The aim is to find the pressure that brings the shortest interatomic distance of TlBr (CsCl type) to 3.072 Å, to within 0.020 Å. Each run is a calculation with LDA in the unnamed code. Calculations are available only at -2, -1, 0, 0.9, 2.1, 4.5, 9, 15, 22.5 and 30 GPa.

The calculation at 0 GPa, the first in the series, gives 3.325 Å. The value found up to this point is too high. Pressure usually brings the atoms closer together, so the search moves to 15 GPa, where the result is 3.068 Å. Since the value is now within the tolerance, no further runs are needed. The search took two runs in all.